Finding the biaxial strain in the (001) plane that sets the volume per atom of PbBr2 (Cmce)

Which biaxial strain in the (001) plane brings the volume per atom of PbBr2 (Cmce) to 36.59 Å³ within 0.03 Å³? Runs with rev-vdW-DF2 in Quantum ESPRESSO 7.5 answer this. The search is limited to -1, -0.5, +0.5 and +1 %. Runs at other settings are not possible.

At -0.5 %, the first run gives 36.24 Å³. So far the result is too low. We know that stretching a crystal usually gives it more volume. This points to +0.5 %, which gives 36.58 Å³. The result meets the tolerance. We stop here.